I looked for the biaxial strain in the (001) plane at which the volume per atom of HfTi3Si4 (Pm) reaches 15.03 Å³, within 0.04 Å³, by calculating it with PBE in VASP. Only -4.5, -3, -1.5 and 0 % can be used as settings.

A first run at 0 % results in 15.52 Å³. At this point the result was too high. It is known that stretching a crystal usually gives it more volume, so the next run used -1.5 % and gave 15.26 Å³.

A straight line through the last two runs reaches the target at about -2.8 %. The nearest available setting is -3 %, which gives 15.02 Å³. This falls within the tolerance, which ends the search after three runs.